**Finding the strain along [001] under uniaxial stress that gives SrSe (rock salt) a chosen minimum direct gap**

The target is a minimum direct gap of 4.726 eV for SrSe (rock salt), within 0.020 eV, and the variable to adjust is the strain along [001] under uniaxial stress. Each run was a calculation with GLLB-SC in GPAW. Prior to the calculations reported here, each structure was relaxed with PBEsol. It should be said that runs could only be carried out at -2.4, -1.2, 0, +1.2 and +2.4 %, and no intermediate settings were considered.

I started at 0 %, which gives 4.825 eV. This is too high. One result is not enough to tell which way to move, so a second run was done at −2.4 %, and it gives 4.683 eV. A linear estimate from the last two runs puts the target at roughly −1.7 %, so the next run was at −1.2 %, the closest setting available. It gives 4.758 eV. No setting gave a result within the tolerance. The target of 4.726 eV lies between the results for −2.4 % and −1.2 %, which are neighbouring settings, but neither is close enough. The nearer of the two is −1.2 %, with 4.758 eV, and a straight line between the two results reaches the target at about −1.7 %.

All the calculations mentioned so far are collected in the table below, in chronological order.

```
strain (%)  minimum direct gap (eV)
0                             4.825
−2.4                          4.683
−1.2                          4.758
```